Which of 11 crystals of three elements has a density of 5.585 g/cm³, within 0.200 g/cm³? I calculate the density one candidate at a time with PET-MAD-S 1.6 in UPET. For guidance, here is the mean atomic mass of each candidate, known beforehand.

\begin{tabular}{lrr}
\hline
candidate & structure & mean atomic mass (u) \\
\hline
AlGa2N3 & P3m1 & 35 \\
HfGeTe4 & Cmc2\_1 & 127 \\
Zr5Hf3Si8 & Pm & 76 \\
YScN2 & R-3m & 40 \\
AlCoW & P3\_112 & 90 \\
B5PN4 & R3m & 14 \\
In3Cd2Ag3 & P-6m2 & 112 \\
Cd3SeS2 & C2/m & 80 \\
InAlN2 & Pca2\_1 & 42 \\
Zn3CdTe4 & P3m1 & 102 \\
ZnBe2H6 & C222 & 10 \\
\hline
\end{tabular}

For crystals of three elements, earlier results show mean atomic mass and density mostly rising together: a higher mean atomic mass usually means a higher density. I pick candidates accordingly.

I start with ZnBe2H6, which gives 1.607 g/cm³.

Too low. I pick Zr5Hf3Si8, with a higher mean atomic mass of 76 u, and get 7.251 g/cm³.

The result is above the target. Next is InAlN2, whose mean atomic mass is lower at 42 u. It gives 5.564 g/cm³.

It matches the target of 5.585 g/cm³, and I stop after three runs.